Calculations with LDA in CP2K are used to find out at which pressure the minimum direct gap of SnPbO3 (cubic perovskite) equals 2.44 eV, within 0.02 eV. Only the following settings are available for runs: 0, 2, 4 and 8 GPa.

At 8 GPa, the starting point, the result is 2.80 eV. The result at the extreme setting exceeds the target, which leaves settings on a single side. Of these, 4 GPa is the next to run, and it returns 2.77 eV.

The change was in the right direction but too small. Going further, to 2 GPa, we find 2.61 eV. A straight line through the last two runs reaches the target at about −0.1 GPa. The nearest available setting is 0 GPa, which gives 2.44 eV. We have reached the target of 2.44 eV within the tolerance, which ends the search.

It helps to see all the runs together. The table gives them in the order in which they were done.

| pressure (GPa) | minimum direct gap (eV) |
|---|---|
| 8 | 2.80 |
| 4 | 2.77 |
| 2 | 2.61 |
| 0 | 2.44 |